Which biaxial strain in the (0001) plane gives Al2O3 (R-3c) a minimum direct gap of 5.40 eV, within 0.04 eV? Each run is a PBE calculation in the unnamed plane-wave code. The available settings are -1.5, -0.75, 0, +0.75 and +1.5 %, and no runs can be made at other values.

First run at 0 %: 5.85 eV. The value is above the target, and the direction is not yet known. Second run at -0.75 % gives 6.01 eV. A straight line through the last two runs reaches the target at about +2.11 %. Nearest available setting: +1.5 %, giving 5.41 eV. That lies close enough to the target of 5.40 eV, and the search stops here after three runs.